The question here is at which share of Te replaced by Se the density of Bi3SbTe4S2 (Cm) reaches 6.992 g/cm³, within 0.010 g/cm³. Calculations with r2SCAN+rVV10 in VASP are used to answer it. The available settings are limited to 0, 25, 50, 75 and 100 %, and no runs are possible between or beyond them.

The first run, at 50 %, gives 6.830 g/cm³.

The value is too low, and a single run does not indicate the direction. A second run at 25 % therefore follows, and it gives 6.917 g/cm³.

Drawing a straight line through the last two results gives about 3 % for the target. The closest setting that can be run is 0 %. It gives 6.988 g/cm³.

This meets the tolerance, and no further runs are needed.